Calculations with AM05 in Quantum ESPRESSO 7.5 were used to determine at which pressure the Fermi velocity of Pd (fcc) comes to 3.06 ×10⁵ m/s, within 0.01 ×10⁵ m/s. Runs are available at 0, 2, 4, 6 and 8 GPa and at no other settings, which means the setting in question can only be one of these.

The search begins at 0 GPa, where the result is 2.96 ×10⁵ m/s. With the first run placed at an extreme setting and its result too low, the remaining choices all lay on one side of it. The search therefore continued with 2 GPa, and the result there was 3.00 ×10⁵ m/s. The change went the right way but fell short, and a run further along, at 4 GPa, yields 3.03 ×10⁵ m/s. A straight line through the last two runs reaches the target at about 6.0 GPa, so the nearest available setting, 6 GPa, is taken next and gives 3.06 ×10⁵ m/s. Since the value is within the tolerance, the search ends at this run, having used four runs in total.